To find the pressure at which Sr3SbAs (Pm-3m) attains a band gap of 0.24 eV, within 0.01 eV, we performed a series of PBEsol calculations with FLEUR. Since runs are possible only at 0, 0.5, 1, 1.5 and 2 GPa, the answer is restricted to these values.

An initial calculation at 0 GPa yields 0.15 eV. The opening run used an extreme setting and fell short of the target. This left settings on only one side to test, so 0.5 GPa was tried next and yielded 0.18 eV.

From a linear estimate through the previous two runs, the target should lie at about 1.50 GPa. The closest setting that can be used is 1.5 GPa, and it gives 0.24 eV. This is close enough to the target of 0.24 eV to fall within the tolerance, which ended the search.